Runs with r2SCAN in the unnamed plane-wave code are used to pin down the uniaxial strain along z at which the energy above the undeformed crystal of SnTe (rock salt) equals 2.6 meV/atom, to within 0.6 meV/atom. Worth bearing in mind that runs are limited to -3, -2.5, -2, -1.5, -1 and -0.5 %.

A first calculation at -2.5 % comes out at 8.8 meV/atom. Current result too high. Physically, the energy rises as the crystal is deformed further. That points towards -1 %, which returns 1.3 meV/atom. Between -2.5 % and -1 % the value passes the target, so -1.5 % is tried next. Result: 3.0 meV/atom. This meets the target of 2.6 meV/atom to within the tolerance, and the search ends.